The question is which of 13 crystals that contain vanadium has a volume per atom of 14.08 Å³, within 0.20 Å³. We calculate the volume per atom with MACE-MPA-0 in MACE 0.3.16, one candidate at a time. For each candidate we already know the mean atomic mass, as shown below.

```
candidate,mean atomic mass (u)
HfTi3V2N6 (Pmm2),42
ZrV3N4 (Pm-3m),38
ZrV2 (cubic Laves),64
Ta3NbV2N3 (P1),87
VW3Si4Ge4 (Imm2),84
HfV4N5 (Immm),45
VAlC2 (P3m1),25
Nb3VN4 (P-6m2),48
NbVBC (R3m),42
K2NbVO6 (Fm-3m),32
Ti4VCN4 (R3m),31
V7Ir (I4/mmm),69
Sr2VSbO6 (P4/mmm),44
```

A useful guide comes from earlier results for crystals that contain vanadium: where the mean atomic mass is higher, the volume per atom is mostly larger as well.

The search begins with Nb3VN4, with a volume per atom of 10.43 Å³. Since the value is too low, we picked VW3Si4Ge4, which has a higher mean atomic mass of 84 u. The result is 14.21 Å³. The result lies close enough to 14.08 Å³, which makes this crystal the one we wanted. The search ended after two runs.